Take ZnCu2GeSe4 (I-42m). We change its biaxial strain in the (001) plane until the volume per atom is 21.318 Å³, within 0.050 Å³. The calculations are PBEsol, done in VASP 6.6.1. Nothing between the listed points is computed. The available settings are -1.5, 0, +1.5 and +3 %.

Start with 0 %. The value comes out at 21.457 Å³.

Right now we are too high. From physics, stretching a crystal usually gives it more volume. So the next run should use -1.5 %. That run gives 21.207 Å³.

The search ends without a match. The results for -1.5 % and 0 % lie on either side of 21.318 Å³. These settings are neighbours, and neither is within the tolerance. -1.5 % is closest, with 21.207 Å³. Between them, a straight line crosses the target at about -0.8 %.